Among 12 films that contain indium, a crystal with a work function of 4.37 eV, within 0.05 eV, was sought. Candidates were calculated one after another with PBEsol in Quantum ESPRESSO.

Earlier calculations had already given the mean nearest-neighbour distance of every candidate. These values were as follows.

| candidate | crystal structure | film | mean nearest-neighbour distance (Å) |
|---|---|---|---|
| AlInSbN(11-20) | P3m1 | 9.7 Å | 2.113 |
| GaInS3(001) | C2/m | 21.0 Å | 2.340 |
| Cr2In(110) | I4/mmm | 8.5 Å | 2.343 |
| YInN2(110) | P4/mmm | 9.5 Å | 2.311 |
| In2Ag(101) | I4/mcm | 8.7 Å | 2.849 |
| In3Ni2(0001) | P-3m1 | 5.3 Å | 2.650 |
| Li3In2(10-11) | R-3m | 7.8 Å | 2.872 |
| In4Au(110) | Ccce | 11.1 Å | 2.785 |
| Sc2In(10-10) | – | 9 Å, Sc at the surface | 2.925 |
| Sc2AlIn3As2N4(010) | – | 10 Å, As at the surface | 2.186 |
| ScInN2(10-10) | R-3m | 5.6 Å | 2.078 |
| InMo3Se3(0001) | P6_3/m | 9.0 Å | 2.626 |

In earlier results for films that contain indium, those with a larger mean nearest-neighbour distance had mostly shown a smaller work function. The candidates were selected on this basis. The first candidate was In4Au(110), with a work function of 4.11 eV. The value lay below the target. In3Ni2(0001), with a smaller mean nearest-neighbour distance of 2.650 Å, was calculated next and gave 4.35 eV. This crystal met the tolerance, and the search stopped after two runs.